**Which share of P replaced by As brings the mean nearest-neighbour distance of MnCoP (P-62m) to a set value?**

At which share of P replaced by As does the mean nearest-neighbour distance of MnCoP (P-62m) reach 2.389 Å, within 0.006 Å? You answer this with PBE calculations in VASP. You can run the calculation only at 0, 33.3, 66.7 and 100 %.

A first calculation at 33.3 % gives 2.307 Å. The value is below the target. A single run gives no direction, so you try 66.7 % next and get 2.325 Å. That step helps but falls short, so you go on to 100 %, which yields 2.386 Å. This lies within the tolerance, so the search stops.